Calculations with HSE06@PBE in GPAW are used to track down the biaxial strain in the (111) plane at which the band gap of AlF3 (ReO3 type) comes to 9.839 eV, allowing a margin of 0.010 eV. All values refer to crystal structures that were relaxed beforehand with PBEsol. Runs are available at -0.75, 0, +0.75 and +1.5 % and at no other settings.

Starting at 0 %, the calculation returns 9.995 eV.
The result lies above the target. To find out which way to go, a second run is made at -0.75 %, and it gives 10.036 eV.
Going that way made things worse, so the search switches sides and lands at +1.5 %, with a result of 9.845 eV.
This result is close enough to the target of 9.839 eV, and the search stops.